Searching among crystals that contain oxygen for a given density

One at a time, candidates from 13 crystals that contain oxygen are calculated with PET-OMAD-S in UPET, until one shows a density of 5.799 g/cm³ within 0.200 g/cm³. Below, each candidate is listed with its mean atomic mass, which is known beforehand.

```json
[
  {"candidate": "Ba2CaWO6 (I4/m)", "mean atomic mass (u)": 59.5},
  {"candidate": "ZrTiSnPbO6 (Imm2)", "mean atomic mass (u)": 56.1},
  {"candidate": "Ba2RuO4 (I4/mmm)", "mean atomic mass (u)": 62.8},
  {"candidate": "GaAuO2 (R-3m)", "mean atomic mass (u)": 74.7},
  {"candidate": "NaLiTaNbO6 (R3)", "mean atomic mass (u)": 40.0},
  {"candidate": "MgGeO3 (C2/m)", "mean atomic mass (u)": 29.0},
  {"candidate": "WSnO5 (Pmc2_1)", "mean atomic mass (u)": 54.6},
  {"candidate": "ReMoO6 (P6/mmm)", "mean atomic mass (u)": 47.3},
  {"candidate": "Hf3SiO8 (C2/m)", "mean atomic mass (u)": 57.6},
  {"candidate": "Mg2SnO4 (Imma)", "mean atomic mass (u)": 33.0},
  {"candidate": "Zr2HfTiO8 (P2)", "mean atomic mass (u)": 44.7},
  {"candidate": "NaLiO (half-Heusler)", "mean atomic mass (u)": 15.3},
  {"candidate": "YZnPO (R-3m)", "mean atomic mass (u)": 50.3}
]
```

In earlier results for crystals that contain oxygen, mean atomic mass and density have mostly risen together, a higher mean atomic mass going with a higher density. This helps decide which candidate to try.

The search starts with MgGeO3, whose density comes out as 4.417 g/cm³. Since the value is too low, the search turns to a higher mean atomic mass, choosing NaLiTaNbO6 (40.0 u). It gives 5.857 g/cm³. This is the crystal the search was looking for, found after two runs.